The task: find, among 10 crystals that contain zinc, a crystal whose maximum zone-centre phonon frequency without LO shift comes within 20.00 cm⁻¹ of 741.53 cm⁻¹. MACE 0.3.16 computes one candidate after the other with MACE-MPA-0. From earlier calculations, the mean nearest-neighbour distance of each candidate is known. The values are as follows.

| candidate | structure | mean nearest-neighbour distance (Å) |
|---|---|---|
| Y3Zn2Ag | P4/mmm | 3.108 |
| ZnSi2SnO7 | C2 | 1.713 |
| ZnPb6Se7 | R-3m | 3.030 |
| Ca2ZnO3 | P-3m1 | 2.312 |
| ZnOsO4 | P2/c | 1.912 |
| MnZn5O6 | Cm | 2.007 |
| Sc3ZnGaCdO8 | R3m | 2.063 |
| HfZn5Ni | P4/mmm | 2.569 |
| Zn4TeS3 | Cm | 2.403 |
| Ti2ZnCdO6 | R3 | 1.939 |

For crystals that contain zinc, earlier results link the two properties in opposite directions: where the mean nearest-neighbour distance is larger, the maximum zone-centre phonon frequency without LO shift is mostly lower. That pattern steers the search. MnZn5O6 goes first, with a maximum zone-centre phonon frequency without LO shift of 504.56 cm⁻¹. That is too low, so we pick a crystal with a smaller mean nearest-neighbour distance: ZnSi2SnO7, with 1.713 Å. It gives 1094.19 cm⁻¹. On a straight line, the target sits at a mean nearest-neighbour distance around 1.889 Å. We pick ZnOsO4, whose mean nearest-neighbour distance of 1.912 Å comes closest, and obtain 739.34 cm⁻¹. This crystal fits the target, and the search finishes after three runs.